Target: a band gap of 3.81 eV, within 0.20 eV, among 10 films that contain scandium. Method: r2SCAN+D3(BJ) in the unnamed plane-wave code, one candidate per run. The following values of mean nearest-neighbour distance come from earlier calculations on the candidates.

| candidate | crystal structure | film | mean nearest-neighbour distance (Å) |
|---|---|---|---|
| ScGaCu2O4(11-20) | P-3m1 | 6.2 Å | 1.855 |
| MgSc2Cu3Si3(10-10) | – | 11 Å, Mg at the surface | 2.529 |
| ScAl2InN4(11-20) | P3m1 | 8.3 Å | 1.928 |
| Sc6In2O(111) | Fm-3m | 20.5 Å | 2.419 |
| ScN(001) | rock salt | 4.5 Å | 2.130 |
| NaScZn4N4(100) | P2/m | 11.5 Å | 2.049 |
| ScCuSi(10-10) | – | 11 Å, Sc at the surface | 2.534 |
| Y2ScAlO6(11-20) | P-6m2 | 3.5 Å | 1.946 |
| Sc2CdCu3Si3(10-10) | – | 11 Å, Cd at the surface | 2.526 |
| ScTaO4(010) | P2/c | 11.3 Å | 1.927 |

For films that contain scandium, earlier results suggest that the mean nearest-neighbour distance and the band gap mostly move in opposite directions. Candidates with a larger mean nearest-neighbour distance are therefore expected to have a smaller band gap. Candidate 1 is Sc2CdCu3Si3(10-10), giving 0.00 eV. Since the value is too low, the next crystal should have a smaller mean nearest-neighbour distance. The choice is Y2ScAlO6(11-20), at 1.946 Å, and it yields 4.11 eV. The value is too high. We move to a larger mean nearest-neighbour distance and take NaScZn4N4(100) (2.049 Å), which gives 1.17 eV. The search ends here without a match. From the results so far and the rule that guided the search, the wanted crystal should have a mean nearest-neighbour distance between 1.946 Å and 2.049 Å, but none of the untried candidates falls in that range. The closest result was that of Y2ScAlO6(11-20), with 4.11 eV.